The task is to find, among 12 crystals of space group R3m, one whose effective hole mass is 1.6 mₑ within 0.1 mₑ. Calculations use PBEsol in VASP, one crystal at a time.

Known band gap of the candidates, from earlier calculations, is listed below.

```json
[
  {"candidate": "Al3B2As2P3", "band gap (eV)": 0.3},
  {"candidate": "Al2Ga5As6P", "band gap (eV)": 0.8},
  {"candidate": "Cs3RbLi2In2Cl12", "band gap (eV)": 3.3},
  {"candidate": "Zn5Te2Se2S", "band gap (eV)": 0.3},
  {"candidate": "LaInTeO", "band gap (eV)": 0.8},
  {"candidate": "Mg3ScGaO6", "band gap (eV)": 2.7},
  {"candidate": "AlBAs2", "band gap (eV)": 0.3},
  {"candidate": "Al4InN5", "band gap (eV)": 1.3},
  {"candidate": "CsGeBr3", "band gap (eV)": 0.4},
  {"candidate": "CaZn3O4", "band gap (eV)": 1.0},
  {"candidate": "HfTiPb2O6", "band gap (eV)": 2.5},
  {"candidate": "Zn3Cd2Se4S", "band gap (eV)": 0.7}
]
```

Earlier results show a pattern for crystals of space group R3m. Those with a larger band gap mostly also have a larger effective hole mass, which guides the next pick. The first candidate is Al2Ga5As6P. Its effective hole mass comes out at 0.1 mₑ. The result falls short, so the search moves to a larger band gap: Cs3RbLi2In2Cl12 (3.3 eV) yields 1.6 mₑ. This is the crystal that was sought, and the search ends.